Which of 9 films with (11-20) faces has an electron affinity of 2.93 eV, within 0.06 eV? To answer this, candidates are calculated one after another with PBEsol in VASP 6.6.1.

Values of band gap from earlier calculations are collected for all candidates in the following table.

| candidate | crystal structure | film | band gap (eV) |
|---|---|---|---|
| ZnHgS2(11-20) | R3m | 5.9 Å | 1.53 |
| AlCuTe2(11-20) | R-3m | 4.0 Å | 1.79 |
| HgZnTe2(11-20) | P3m1 | 6.7 Å | 1.55 |
| ZnBeS2(11-20) | R3m | 7.2 Å | 3.04 |
| AlBSb2(11-20) | R3m | 8.0 Å | 0.34 |
| InCuO2(11-20) | R3m | 3.4 Å | 0.83 |
| CaCdF4(11-20) | R-3m | 5.7 Å | 3.83 |
| BaAgBi(11-20) | P6_3/mmc | 4.9 Å | 0.78 |
| ZnSnSb2(11-20) | R3m | 4.4 Å | 0.47 |

For films with (11-20) faces, earlier results show that a larger band gap mostly goes with a smaller electron affinity, and the choice of candidates followed this trend.

1. We start with AlBSb2(11-20), which gives an electron affinity of 4.44 eV.
2. The result is above the target, so we choose a crystal with a larger band gap, namely ZnBeS2(11-20) (3.04 eV). It gives 3.25 eV.
3. The last two results give a linear estimate of about 3.77 eV for the band gap. Among the candidates left, CaCdF4(11-20) is closest with 3.83 eV, and its result is 2.90 eV.

This crystal meets the target within the tolerance, which ended the search after three runs.